### Effect of share of As replaced by P on the mean nearest-neighbour distance of AlGaIn2As4 (Cm)

The aim is to find the share of As replaced by P at which the mean nearest-neighbour distance of AlGaIn2As4 (Cm) reaches 2.407 Å, within 0.005 Å. This is determined by calculations with PET-OMAD-S in UPET 0.3.1. No settings other than 0, 25, 75 and 100 % are accessible to calculation.

A first calculation at 25 % gives a value of 2.454 Å.

With the value too high and the trend unknown, the next run is placed at 100 %, giving 2.405 Å.

This satisfies the tolerance. In total the search comprised two runs.

By interpolation between the calculated points, the setting for exactly 2.407 Å is about 96.9 %.